Which of the 13 films that contain selenium has an ionisation energy of 5.027 eV, give or take 0.040 eV? I checked one candidate at a time with PBE calculations in VASP 6.6.1.

I have listed the mean nearest-neighbour distance for every candidate below, as known from earlier calculations.

| candidate | crystal structure | film | mean nearest-neighbour distance (Å) |
|---|---|---|---|
| MgHg2Te2Se(100) | I-4m2 | 9.2 Å | 2.7310 |
| TiSnSe4(110) | Imma | 8.0 Å | 2.5417 |
| Zn5TeSeS3(100) | Imm2 | 4.0 Å | 2.3186 |
| InCuSe2(110) | I-42d | 6.2 Å | 2.4377 |
| InAgSe2(110) | I-42d | 6.6 Å | 2.5849 |
| MgCdSe2(10-10) | P6_3mc | 7.5 Å | 2.5432 |
| Bi3SbTe5Se(010) | Cm | 4.3 Å | 2.7993 |
| Pb3TeSe2(010) | C2/m | 13.4 Å | 2.9498 |
| MgZnSeS(11-20) | P3m1 | 6.1 Å | 2.3792 |
| Mg4CdSe5(11-20) | R3m | 8.5 Å | 2.5483 |
| Cd5Se4S(11-20) | R3m | 8.7 Å | 2.5974 |
| Zn2SeS(11-20) | P3m1 | 5.9 Å | 2.3342 |
| Mg4TeSe3(11-20) | R3m | 6.5 Å | 2.5657 |

Earlier results for films that contain selenium show that those with a larger mean nearest-neighbour distance mostly have a lower ionisation energy, so I used that to guide the choice. The first candidate was InAgSe2(110), and its ionisation energy came out as 5.653 eV. To bring the value down, I chose Bi3SbTe5Se(010), with a larger mean nearest-neighbour distance of 2.7993 Å, and it gave 4.984 eV. Going by a straight line through the last two results, a mean nearest-neighbour distance of about 2.7855 Å should hit the target. That made MgHg2Te2Se(100), with 2.7310 Å, the next choice, and it gave 5.326 eV. Unfortunately, the search ended without finding it. What the results and the search rule point to is a mean nearest-neighbour distance between 2.7310 Å and 2.7993 Å, and there is no untested candidate left in that range. The closest value was that of Bi3SbTe5Se(010), at 4.984 eV.